At which share of Si replaced by Ge does the mean nearest-neighbour distance of Si2SnC3 (P3m1) reach 1.8999 Å, within 0.0030 Å? Calculations with LDA in CP2K answer this. The settings available for runs are 0, 16.7, 50, 83.3 and 100 %, and no others.

A run at 50 % comes first. It gives 1.9249 Å. This is too high. One run does not show which way to go. A second run at 0 % gives 1.8980 Å.

This is close enough to the target of 1.8999 Å. The search is complete. Interpolated, the point where the value equals 1.8999 Å lies near 3.5 %.